**The density across crystals with the fluorite structure and the search for a target value**

The target is a density of 5.0 g/cm³, within 0.3 g/cm³, among 12 crystals with the fluorite structure. We evaluate the candidates singly with WC in Quantum ESPRESSO.

The following table lists the mean atomic mass, known beforehand for every candidate.

| candidate | mean atomic mass (u) |
|---|---|
| PtSn2 | 144.2 |
| ZnGa2 | 68.3 |
| SrH2 | 29.9 |
| CdF2 | 50.1 |
| CaF2 | 26.0 |
| CoMo2 | 83.6 |
| GaIn2 | 99.8 |
| AuSn2 | 144.8 |
| IrSi2 | 82.8 |
| CoSi2 | 38.4 |
| WSi2 | 80.0 |
| BaF2 | 58.4 |

Among crystals with the fluorite structure, a higher mean atomic mass mostly goes with a higher density, according to earlier results. The search uses this to pick the next candidate.

We begin with ZnGa2, which gives 6.4 g/cm³. Too high. The next candidate, CdF2, has a lower mean atomic mass (50.1 u) and yields 6.4 g/cm³. Since the value lies above the target, we choose a lower mean atomic mass and calculate CaF2 (26.0 u), which gives 3.3 g/cm³. From a linear estimate, the target lies at a mean atomic mass of about 39.2 u. Among the candidates left, CoSi2 is closest with 38.4 u, giving 5.1 g/cm³. This crystal is the one the search looks for, so it ends here.